The goal is the strain along [100] under uniaxial stress that brings the density of TiSi2 (Fddd) to 4.101 g/cm³, with a tolerance of 0.004 g/cm³. The runs use PBE in VASP. The search is limited to the settings -1.5, -0.75, 0, +0.75 and +1.5 %.

Starting at -0.75 %, the calculation gives 4.091 g/cm³.

The current result is too low, and stretching a crystal usually lowers its density. The next run therefore uses -1.5 % and yields 4.113 g/cm³. Both neighbouring settings, -1.5 % and -0.75 %, miss the tolerance, although their results lie on either side of the target of 4.101 g/cm³. Of the two, -0.75 % is closer, with 4.091 g/cm³. A linear estimate puts the target at about -1.09 %.